### Locating a crystal with a specified maximum zone-centre phonon frequency without LO shift among crystals that contain fluorine

Target: a maximum zone-centre phonon frequency without LO shift of 428.8 cm⁻¹, within 20.0 cm⁻¹, among 13 crystals that contain fluorine. Candidates are calculated sequentially with PET-MAD-S 1.6 in UPET.

Values of mean nearest-neighbour distance from earlier calculations are available for all candidates:

```
candidate  structure  mean nearest-neighbour distance (Å)
LaLuF6          P2/m                               2.2651
Ca3BeF8         Cmmm                               2.0652
BaGaAgF6        P312                               2.0397
BaYSe2F       P4/mmm                               2.7021
Ti2Ag5F13       C2/m                               2.0567
Ag2BrF          R-3m                               2.5999
Cs2BrF          R-3m                               3.2059
Rb2NaBiF6     P4/mmm                               2.3586
Na2ScAuF6      Fm-3m                               2.2591
Cs2NaBiF6     P4/mmm                               2.3953
Li2TiF6     P4_2/mnm                               1.9004
K2PbIF6        Fm-3m                               2.4501
SrCdF4          R-3m                               2.3539
```

The choice of candidate is guided by earlier results for crystals that contain fluorine: in these, the mean nearest-neighbour distance and maximum zone-centre phonon frequency without LO shift mostly move in opposite directions, so a larger mean nearest-neighbour distance points to a lower maximum zone-centre phonon frequency without LO shift. The first candidate is Na2ScAuF6, with a calculated maximum zone-centre phonon frequency without LO shift of 567.7 cm⁻¹. The result lies above the target. We therefore move to a larger mean nearest-neighbour distance and try Ag2BrF (2.5999 Å), which gives 167.5 cm⁻¹. The last two results, joined by a straight line, indicate a mean nearest-neighbour distance of around 2.3774 Å. The closest candidate still available is Cs2NaBiF6 (2.3953 Å). Its result is 440.8 cm⁻¹. That matches the target within the tolerance, and the search stops.